### Search among crystals of space group P-6m2 for a specified transverse speed of sound

This section searches 12 crystals of space group P-6m2 for one with a transverse speed of sound of 2.04 km/s within 0.06 km/s. Each candidate's transverse speed of sound is calculated in turn with SevenNet-0, using SevenNet.

Earlier calculations give the following values of mean nearest-neighbour distance for the candidates.

```
candidate  mean nearest-neighbour distance (Å)
NaCuHg                                  2.8724
HfNbMoC                                 2.3836
LaZnGa                                  2.8485
ZrTaSe2                                 2.6547
Ta3W2N5                                 2.2050
TaRh6Mo                                 2.7213
Ti2V                                    2.6371
ZrHf3N4                                 2.2716
Co4NiGe                                 2.3289
ZrHf4Al3                                3.0408
Fe2CoPd                                 2.5938
In3Cu5                                  2.5593
```

Among crystals of space group P-6m2, a larger mean nearest-neighbour distance has mostly gone with a lower transverse speed of sound in earlier results. This trend is used to choose which candidate to try. ZrHf4Al3 is taken first, and its transverse speed of sound is 1.63 km/s. With the value below the target, a candidate with a smaller mean nearest-neighbour distance is needed, and LaZnGa (2.8485 Å) gives 1.27 km/s. The rule of thumb fails for LaZnGa, whose result lies further from the target, so the mean nearest-neighbour distance cannot be all that matters. The search continues from here. Since the result is below the target, In3Cu5 is chosen next for its smaller mean nearest-neighbour distance of 2.5593 Å. Its result is 1.33 km/s. This is too low, so a crystal with a smaller mean nearest-neighbour distance comes next: Ta3W2N5, whose mean nearest-neighbour distance is 2.2050 Å. It gives 2.80 km/s. Drawing a straight line through the two latest results gives a mean nearest-neighbour distance of about 2.3882 Å. HfNbMoC, with 2.3836 Å, is the nearest of those remaining and gives 2.02 km/s. With this the search is complete after five runs: this is the crystal required.